Runs with PET-OMat-S in UPET are used to pin down the pressure at which the density of Cr2Al (I4/mmm) equals 5.862 g/cm³, to within 0.020 g/cm³. Runs can only be done at 0, 2, 4 and 6 GPa. Nothing in between is available.

First run at 0 GPa: 5.644 g/cm³.

4 GPa was chosen next because pressure raises the density and the last value was too low. It comes out at 5.910 g/cm³.

The target lies between the results at 0 GPa and 4 GPa, so the next run is at 2 GPa, between the two. It gives 5.835 g/cm³.

No setting hits the target. 2 GPa and 4 GPa are neighbours and 5.862 g/cm³ lies between their results, but neither is within the tolerance. Closest is 2 GPa at 5.835 g/cm³. A straight line between the two reaches 5.862 g/cm³ at about 2.7 GPa.